Of 12 films with (110) faces, we looked for one with an electron affinity of 3.21 eV to within 0.09 eV, calculating the electron affinity with LDA in CP2K for one candidate at a time. The table below lists the band gap of each candidate from earlier calculations.

| candidate | crystal structure | film | band gap (eV) |
|---|---|---|---|
| AlAgSe2(110) | I-42d | 8.4 Å | 1.73 |
| YPO4(110) | I4_1/amd | 12.2 Å | 4.84 |
| InBi(110) | zinc blende | 9.5 Å | 0.29 |
| ZnGeAs2(110) | – | 8 Å, As at the surface | 0.38 |
| GaSb(110) | zinc blende | 8.6 Å | 0.51 |
| Sn(110) | diamond | 7.1 Å, H-capped | 0.95 |
| Si(110) | diamond | 17.4 Å, H-capped | 0.78 |
| LaSO(110) | Cmce | 10.9 Å | 1.62 |
| Ti3Sn3Se2S10(110) | – | 8 Å, Se at the surface | 0.51 |
| SiC(110) | zinc blende | 4.6 Å, H-capped | 2.63 |
| BAs(110) | zinc blende | 15.3 Å | 0.28 |
| SiGe2Sn(110) | I-42d | 8.4 Å, H-capped | 1.18 |

In earlier results for films with (110) faces, the electron affinity was mostly smaller when the band gap was larger. The candidates were chosen with this in mind.

The first candidate was Si(110), with an electron affinity of 3.81 eV. To bring the value down, we picked LaSO(110), with a larger band gap of 1.62 eV, and obtained 1.91 eV. Following a straight line through the last two points to a band gap of about 1.05 eV, we chose Sn(110) (0.95 eV). The result was 3.74 eV. A linear estimate from the last two results gave a band gap of about 1.14 eV. The closest remaining candidate was SiGe2Sn(110) (1.18 eV), which gave 3.20 eV. This was the crystal the search had been looking for, found after four runs.